The elastic constant C11 of 10 crystals that contain nickel is calculated one by one with PBEsol in the unnamed code until one comes within 4 GPa of 270 GPa.

Earlier calculations provide the volume per atom for every candidate, as listed in the table.

```
candidate     structure  volume per atom (Å³)
Al3NiPtRu          P4mm                 13.07
Co3NiSi8          Pm-3m                 12.57
Y2Ni3S2            R-3m                 16.35
In2Ni3Ag          P-6m2                 16.31
TiAlNiRu           P4mm                 13.13
ThNi2P2          P4/nmm                 14.73
ZnNiAg2          P4/mmm                 14.18
Ti3Ni2Mo         P4/mmm                 13.86
AlNi3        Cu3Au type                 10.90
Ti2CoNi2Si4        P3m1                 13.61
```

Since earlier results for crystals that contain nickel show that those with a larger volume per atom mostly have a lower elastic constant C11, the volume per atom of each candidate offered a guide to where its elastic constant C11 would lie. The first candidate is Y2Ni3S2, and its elastic constant C11 comes out as 147 GPa. This is below the target, and Co3NiSi8 is chosen next for its smaller volume per atom of 12.57 Å³. It yields 253 GPa. With the value too low, a candidate with a smaller volume per atom follows. AlNi3, whose volume per atom is 10.90 Å³, gives 272 GPa. The search ends here, as this crystal is the one that was looked for.